PBEsol calculations with VASP locate the strain along [001] under uniaxial stress giving BaTiO3 (Amm2) a transverse strain of 0.11 % (tolerance 0.02 %). The accessible settings are restricted to -1.5, -0.75, +0.75 and +1.5 %.

The run at +0.75 % returns −0.09 %. With the value too low, the next step follows from physics: a crystal that is stretched in one direction usually shrinks across it. Hence −1.5 %, giving 0.22 %. The linear estimate is about −0.70 %. Its nearest available setting, −0.75 %, returns 0.10 %. The result lies within tolerance, so the search stops after three runs.